This section follows a search for the strain along [0001] under uniaxial stress that brings the mean nearest-neighbour distance of Ta3MoO6 (R3) to 2.0875 Å, with a tolerance of 0.0004 Å, based on PBEsol runs in VASP 6.6.1. Runs are available at -0.5, 0, +0.5 and +1 % and at no other settings, which means the setting in question can only be one of these.

The first run, at +1 %, gives 2.0934 Å. It is known that stretching a crystal usually moves its atoms apart. With the current value too high, this pointed the search toward 0 %, and the run there gave 2.0876 Å. Since the value is within the tolerance, the search ends at this run, having used two runs in total.